Goal: a density of 3.120 g/cm³, within 0.080 g/cm³. Candidates: 10 crystals that contain tin. Method: LDA in SIESTA, one candidate per run.

The table below gives the mean atomic mass of all candidates. These values are known beforehand.

```
candidate,mean atomic mass (u)
Si10GeSn (Cm),39.35
SiGe4Sn3 (P3m1),84.34
TiSnSe4 (Cmmm),80.41
VSn3O8 (Immm),44.59
CoCuAu4Sn2 (I4mm),143.47
Si3Sn2C3 (R3m),44.71
LiSn2B4 (Amm2),41.09
Sc2Sn2O7 (C2/m),39.94
GeSn (Imm2),95.67
SnS2 (Fd-3m),60.94
```

In crystals that contain tin, mean atomic mass and density mostly rise together: a higher mean atomic mass goes with a higher density. Earlier results show this, and we use it here.

We start with LiSn2B4. The result is 4.450 g/cm³.

Above the target. Next candidate: Si10GeSn, with a lower mean atomic mass of 39.35 u. Result: 3.088 g/cm³.

So the search ends with this crystal, close enough to 3.120 g/cm³.